The maximum zone-centre phonon frequency without LO shift of crystals of space group Cm that contain nitrogen and the choice of a candidate

Which of 13 crystals of space group Cm that contain nitrogen has a maximum zone-centre phonon frequency without LO shift of 673.01 cm⁻¹, within 20.00 cm⁻¹? The maximum zone-centre phonon frequency without LO shift is calculated with PET-MAD-S 1.6 in UPET for one candidate at a time. The search can draw on the mean atomic mass of each candidate, already known and given in the table below.

```
candidate,mean atomic mass (u)
HfSiCN,58.1
Hf2Ti2CN3,63.3
Al3GaIn2N6,38.7
Ga2B2PN3,29.3
ScAl3B2N6,19.3
ScGa2B3N6,25.1
Zr4HfC2N3,60.9
GaIn2B3N6,34.7
AlGa3Sb2N2,63.5
Zr5HfN6,59.9
Ga2B3As2N3,36.4
GaInAsN,68.4
Al3Ga2BN6,26.3
```

The choice of candidates rests on earlier results for crystals of space group Cm that contain nitrogen: in these, a higher mean atomic mass usually comes with a lower maximum zone-centre phonon frequency without LO shift. The first candidate is Zr4HfC2N3, whose maximum zone-centre phonon frequency without LO shift comes out as 580.66 cm⁻¹. This is too low, so a crystal with a lower mean atomic mass comes next: Zr5HfN6, with a mean atomic mass of 59.9 u. It gives 636.52 cm⁻¹. The value falls short of the target, so the search moves to a lower mean atomic mass, taking HfSiCN (58.1 u). Its result is 781.33 cm⁻¹. Across three runs, the search narrowed the mean atomic mass of the wanted crystal to the interval from 58.1 u to 59.9 u, as the results and the guiding rule require. The candidate list holds no untried crystal in that interval, and the search ends without a result. The closest value obtained was that of Zr5HfN6, 636.52 cm⁻¹.